We search 10 crystals of space group Pm-3m that contain silver for a crystal with a formation energy of 0.2301 eV/atom, accepting deviations up to 0.0400 eV/atom. Each candidate is calculated separately with r2SCAN in VASP 6.6.1.

For each candidate, the mean nearest-neighbour distance is already known from previous calculations, as the table shows.

| candidate | mean nearest-neighbour distance (Å) |
|---|---|
| CuAg3Br4 | 2.8481 |
| Ag4Br3Cl | 2.8639 |
| Cu3AgBr4 | 2.7433 |
| LiAg2Sn | 2.7449 |
| ScAg3C | 2.3523 |
| NbCo2Ag | 2.5466 |
| La4MgIn3Ag8 | 3.1060 |
| Al8NiAg7 | 2.6667 |
| La4Mg3InAg8 | 3.1120 |
| HfAg3C | 2.3443 |

For crystals of space group Pm-3m that contain silver, earlier results indicate that a larger mean nearest-neighbour distance mostly comes with a lower formation energy, so the next candidate is picked accordingly.

The first candidate is HfAg3C, for which the formation energy comes out as 0.9656 eV/atom. This is too high, so the next candidate should have a larger mean nearest-neighbour distance. We choose Cu3AgBr4, whose mean nearest-neighbour distance is 2.7433 Å, and obtain -0.3099 eV/atom. By a straight line through the last two results, the target lies near a mean nearest-neighbour distance of 2.5744 Å. NbCo2Ag comes closest among the rest (2.5466 Å) and gives 0.2503 eV/atom. That agrees with the target of 0.2301 eV/atom closely enough, so this is the crystal in question, and the search stops.